Matching a target defect formation energy within a set of rubidium vacancies

Here we search for a defect formation energy of 1.9 eV, within 0.2 eV, among 9 rubidium vacancies. Candidates are calculated one at a time with SevenNet-0 in SevenNet. For each candidate, the outward shift of the neighbours is known from earlier calculations, as shown in the table.

```
candidate,crystal structure,defect,mean outward shift of neighbours (Å)
Rb2SnF6,P-3,"Rb vacancy, cell of 26 atoms",0.097
RbLaS2,R-3m,"Rb vacancy, cell of 27 atoms",0.053
RbMgF3,cubic perovskite,"Rb vacancy, cell of 39 atoms",0.040
Rb6AsP,P-6m2,"Rb vacancy (next to 1 As, 3 P and 7 Rb), cell of 23 atoms",-0.138
RbAuSe,Cmcm,"Rb vacancy, +1.6% biaxial strain in the (100) plane, cell of 23 atoms",-0.037
Rb4TeS,R-3m,"Rb vacancy (4-fold site), cell of 23 atoms",0.067
CsRbI2,R-3m,"Rb vacancy, cell of 27 atoms",0.260
RbClO3,R3m,"Rb vacancy, cell of 34 atoms",0.212
Rb3Bi,P6_3/mmc,"Rb vacancy (11-fold site), cell of 23 atoms",-0.112
```

To choose the next candidate, we use a trend seen in earlier results for rubidium vacancies: those with a larger outward shift of the neighbours mostly have a higher defect formation energy.

The first candidate is the Rb vacancy in RbLaS2, and its defect formation energy comes out as 2.2 eV. Since we are above the target, we move to a smaller outward shift of the neighbours and try the Rb vacancy in RbMgF3, with an outward shift of the neighbours of 0.040 Å. This gives 4.9 eV. The result for the Rb vacancy in RbMgF3 is further off, although the rule of thumb said otherwise. This shows that the outward shift of the neighbours does not tell the whole story. We go on. Since we are above the target, we move to a smaller outward shift of the neighbours and try the Rb vacancy in Rb6AsP, with an outward shift of the neighbours of -0.138 Å. This gives 0.1 eV. From a linear estimate based on the last two runs, the target should lie at an outward shift of the neighbours near -0.071 Å. The closest candidate left is the Rb vacancy in RbAuSe, with -0.037 Å. Its result is 1.8 eV. The result is within the tolerance, and this crystal is the one the search was after.